## A target ionisation energy among films with (100) faces

Which of 12 films with (100) faces has an ionisation energy of 3.89 eV, within 0.10 eV? To find out, we calculate the ionisation energy with PBE in CP2K for one candidate after another. Before these calculations, all structures had been relaxed with PBEsol. The table below lists the band gap of each candidate, taken from earlier calculations.

```
candidate,crystal structure,film,band gap (eV)
Li2ScInO4(100),I-4m2,8.5 Å,2.6
BaLiTeF(100),P4/nmm,8.9 Å,2.0
SiGe3Sn2(100),Imm2,"4.2 Å, H-capped",1.1
Zr5Ti5S2O18(100),–,"10 Å, S at the surface",2.3
Ga5SbAs2P2(100),I-4m2,8.0 Å,0.6
YSc4N5(100),C2/m,9.3 Å,0.6
Al2Ga3Sb4As(100),Imm2,8.6 Å,0.5
GaAl3N4(100),Pmn2_1,7.8 Å,2.5
HfCdAs2O8(100),I-4m2,3.4 Å,2.0
AlBN2(100),Pmn2_1,9.9 Å,3.0
Y2Si3N4O3(100),P-42_1m,7.6 Å,1.4
Sn2Pb3Te4Se(100),I4mm,4.5 Å,1.0
```

Among films with (100) faces, a larger band gap has mostly gone with a higher ionisation energy in earlier results. We use this to pick the next candidate.

1. First we calculate AlBN2(100), which gives 5.21 eV.
2. Since the result exceeds the target, the next choice is BaLiTeF(100), whose band gap of 2.0 eV is smaller. It yields 3.85 eV.

This crystal is the one the search was for. It took two runs to find it.